This page records a search for the biaxial strain in the (10-10) plane that gives Ga2BAs3 (P3m1) a density of 4.791 g/cm³, within 0.010 g/cm³. All runs were made with PBE in GPAW 26.7.0. The runs are restricted to 0, +1.2, +2.4 and +3.6 %.

A starting run at +1.2 % yields 4.958 g/cm³.

Because stretching a crystal usually lowers its density, a value that is too high indicates on which side the next setting should lie. The setting +3.6 % was taken and yielded 4.788 g/cm³.

The result lies close enough to the target, and no further runs are needed. In total, two runs were made.

About +3.56 % is obtained by interpolation as the setting for exactly 4.791 g/cm³.